The task: among 11 crystals of space group R3 that contain oxygen, find one with a minimum optical phonon frequency of 87.8 cm⁻¹, within 4.0 cm⁻¹. Each candidate takes a PET-OMat-S calculation in UPET 0.3.1, run one after another.

The table below lists the bulk modulus of every candidate, taken from earlier calculations.

| candidate | bulk modulus (GPa) |
|---|---|
| Li2IrOsO6 | 155 |
| ScRuBi2O6 | 114 |
| LaAl2BiO6 | 156 |
| Li2IrMoO6 | 153 |
| Cr2BiPO6 | 96 |
| Li2ZrMoO6 | 103 |
| ScFe2RuO6 | 187 |
| CrCuSn2O6 | 147 |
| Sc2AlGaO6 | 189 |
| LaScBi2O6 | 78 |
| LaTi2SbO6 | 102 |

Earlier results show a rule for crystals of space group R3 that contain oxygen: if the bulk modulus is higher, the minimum optical phonon frequency is mostly higher too. The choice follows this rule. The first candidate is LaTi2SbO6, with a minimum optical phonon frequency of 76.5 cm⁻¹. Since the value is too low, the next candidate has a higher bulk modulus: ScRuBi2O6 with 114 GPa, giving 75.3 cm⁻¹. This is a step in the wrong direction: ScRuBi2O6 breaks the rule of thumb. More than bulk modulus matters here, and we keep looking. Since the value is too low, the next candidate has a higher bulk modulus: CrCuSn2O6 with 147 GPa, giving 89.5 cm⁻¹. That is close enough to the target of 87.8 cm⁻¹, so this crystal is the answer.